Matching a Fermi velocity specification within crystals that contain iron

To find which of 9 crystals that contain iron reaches a Fermi velocity of 2.1 ×10⁵ m/s (within 0.1 ×10⁵ m/s), candidates were run one by one with LDA in FLEUR MaX-R8.1.

For guidance, the table gives the already known mean atomic mass of every candidate.

| candidate | structure | mean atomic mass (u) |
|---|---|---|
| ScTa2Fe | P4/mmm | 115.68 |
| HfTa2Fe | P4/mmm | 149.06 |
| FeNi3 | Cu3Au type | 57.98 |
| Ta2MnFe | P4/mmm | 118.17 |
| AlFe2Mo | Heusler | 58.66 |
| FePt3 | Cu3Au type | 160.27 |
| ZrTa2Fe | P4/mmm | 127.24 |
| FeCoNi2 | C2/m | 58.04 |
| Fe2CO | R-3m | 34.92 |

Earlier results for crystals that contain iron show that those with a higher mean atomic mass mostly have a higher Fermi velocity. This guides the choice of candidates. Starting with Ta2MnFe gives a Fermi velocity of 3.4 ×10⁵ m/s. With the result too high, the search moves to Fe2CO, whose mean atomic mass is 34.92 u, a lower value. It yields 1.9 ×10⁵ m/s. From the last two results, a linear estimate calls for a mean atomic mass of roughly 46.02 u. Next is FeNi3, with 57.98 u, returning 3.0 ×10⁵ m/s. After three runs, the search ends without a candidate. The guiding rule and the data collected place the required mean atomic mass between 34.92 u and 57.98 u, and no remaining untried candidate lies there. Closest result: Fe2CO, with 1.9 ×10⁵ m/s.